# Biaxial strain in the (010) plane and the volume per atom of ZnSiN2 (Pna2_1)

For ZnSiN2 (Pna2_1), the question was at which biaxial strain in the (010) plane its volume per atom would equal 10.742 Å³, within 0.020 Å³. It was answered with MACE-MPA-0 calculations run in MACE. No runs were possible at settings other than 0, +0.8, +1.6 and +2.4 %.

The first run, at +1.6 %, gave 10.856 Å³.

The last value was too high. The next setting, +0.8 %, was taken from the side indicated by the fact that stretching a crystal usually gives it more volume, and the run gave 10.742 Å³.

This met the target within the tolerance. In all, two runs were made.